Goal of this workflow: a lattice parameter b of 3.999 Å (within 0.005 Å) for Sn4TeSeS2 (Pm), reached by adjusting the pressure. Each run is a PET-OMAD-S calculation in UPET. You can choose from 0, 1.5, 3 and 6 GPa. Other settings cannot be run.

The first run, at 3 GPa, gives 4.037 Å. The current result is too high. It is known that pressure usually shortens the lattice parameters, so the search continues with 6 GPa. This gives 4.001 Å. Since the value is within the tolerance, the workflow stops at this point.